Searching sheets that contain selenium for a given electron affinity

Which of 9 sheets that contain selenium has an electron affinity of 4.715 eV, within 0.050 eV? To answer this, the candidates are calculated one at a time with PBE+D3(BJ) in VASP 6.6.1. Earlier calculations give the band gap for every candidate. They are listed below.

```
candidate                   form  band gap (eV)
W2MoSe2S4           single layer            1.7
InSb2Se4Br          single layer            1.2
Bi2Se2S                 3 layers            0.4
Sb2Se3      parallel, Se over Sb            0.3
ZrHf2Se6                4 layers            0.3
MoSe2       parallel, Se over Se            1.4
Bi4Te3Se3               2 layers            0.5
Ga5In3Se8           single layer            1.7
ZrHfSe2S2               3 layers            0.5
```

The choice is guided by earlier results. For sheets that contain selenium, those with a larger band gap mostly show a smaller electron affinity.

1. The first candidate is Ga5In3Se8. Its electron affinity comes out as 4.081 eV.
2. This falls short of the target. The next crystal, InSb2Se4Br, has a smaller band gap of 1.2 eV. Its result is 4.396 eV.
3. Since this is too low, Bi4Te3Se3 is chosen next. Its band gap, 0.5 eV, is smaller. It gives 4.701 eV.

This crystal fits. Three runs were made in all.